### On the dependence of the shear modulus of Au (fcc) on share of Au replaced by Ag

At which share of Au replaced by Ag does the shear modulus of Au (fcc) reach 29.0 GPa, within 0.4 GPa? Calculations with PET-MAD-S 1.6 in UPET are used to answer this. Calculations are available at 0, 25, 50, 75 and 100 % and at no other settings.

At 50 %, the starting point, the result is 27.7 GPa. This is too low. Since a single run does not show in which direction to move, a second run is made at 0 %. It gives 22.1 GPa. Having gone in the wrong direction, the search continues on the opposite side at 75 %, where the result is 29.0 GPa. That is close enough to the target of 29.0 GPa, so no further run is needed.